### The transverse speed of sound across crystals of space group R-3m: a search for one value

Among 13 crystals of space group R-3m, we look for one with a transverse speed of sound of 1.85 km/s, within 0.05 km/s. We calculate candidates one by one with CHGNet 0.3.0 in the chgnet package.

The next table collects the volume per atom for each candidate, as found in earlier calculations.

| candidate | volume per atom (Å³) |
|---|---|
| HfGeO4 | 10.2 |
| CoCu3Pd4O8 | 11.4 |
| CdNiO2 | 11.5 |
| Mn3Co2O5 | 10.7 |
| GaP | 21.0 |
| Y2C | 23.7 |
| Pt | 15.7 |
| NiCu5O8 | 10.2 |
| Co3CuPd4O8 | 10.9 |
| TiCuO2 | 11.6 |
| TiTaO4 | 10.0 |
| Li4Co3RuO8 | 8.6 |
| Ni3Cu2SbO8 | 10.9 |

Among crystals of space group R-3m, a larger volume per atom mostly goes with a lower transverse speed of sound, according to earlier results. This guides our next pick. We start with NiCu5O8, whose transverse speed of sound comes out at 2.19 km/s. We need a lower value, so we choose CdNiO2, with a larger volume per atom of 11.5 Å³. Its result is 1.70 km/s. The result falls short, so we pick Mn3Co2O5, whose volume per atom is smaller at 10.7 Å³. We obtain 2.36 km/s. Too high. A larger volume per atom should help, so we try CoCu3Pd4O8 (11.4 Å³) and get 1.86 km/s. With this crystal the search is complete after four runs, since it is the one we are looking for.